Using PET-OMat-S in UPET 0.3.1, we search for the strain along [0001] under uniaxial stress that gives AlGaPN (P3m1) a volume per atom of 15.51 Å³, within 0.01 Å³. At settings other than 0, +1, +2 and +3 %, no runs could be done.

A first run at 0 % results in 15.44 Å³.

Up to this point the value was too low. It is known that stretching a crystal usually gives it more volume, so the search moved to +2 % and obtained 15.59 Å³.

From a straight line through the last two runs, the target should be reached near +0.9 %. The run at +1 %, the nearest available setting, gives 15.51 Å³.

This meets the target within the tolerance, which ended the search.